We look for a crystal with an effective hole mass of 1.1 mₑ, give or take 0.1 mₑ, among 8 crystals that contain potassium. Each candidate is calculated in turn with PBE+D3(BJ) in SIESTA.

The table below gives the band gap for each candidate, taken from earlier calculations.

| candidate | structure | band gap (eV) |
|---|---|---|
| RbK5I6 | C2/m | 4.054 |
| KSr2AsBr2 | P-6m2 | 0.815 |
| K5Sr2As3 | I4/mmm | 0.364 |
| KSr2AsCl2 | P-6m2 | 0.721 |
| RbK5Br6 | C2/m | 4.508 |
| KPb2PCl2 | P-6m2 | 0.348 |
| KAgO | I4/mmm | 1.471 |
| K4IF3 | Pm-3m | 4.596 |

For crystals that contain potassium, earlier calculations show that the effective hole mass is mostly larger where the band gap is larger. We made use of this trend when choosing candidates.

The search begins with K4IF3. Its effective hole mass is 1.5 mₑ. The result is above the target. We therefore pick RbK5I6, whose band gap is smaller at 4.054 eV, and obtain 1.0 mₑ. Since this crystal meets the target, we stop here.